This search finds the share of S replaced by Se that gives TaSN (P4/nmm) a volume per atom of 12.59 Å³, within 0.05 Å³. Each run is a PBEsol calculation in the unnamed plane-wave code. Only the settings 0, 25, 50, 75 and 100 % can be computed.

The search starts at 75 %, which gives 13.38 Å³.

This is too high, and a single run does not show which way to go. A second run at 100 % gives 13.65 Å³.

By a linear estimate the target lies at about 2 %. The run at 0 %, the nearest setting, gives 12.57 Å³.

This is within the tolerance, so the search ends.

The table gives every run from this text, in order of execution.

<table>
<tr><th>share replaced (%)</th><th>volume per atom (Å³)</th></tr>
<tr><td>75</td><td>13.38</td></tr>
<tr><td>100</td><td>13.65</td></tr>
<tr><td>0</td><td>12.57</td></tr>
</table>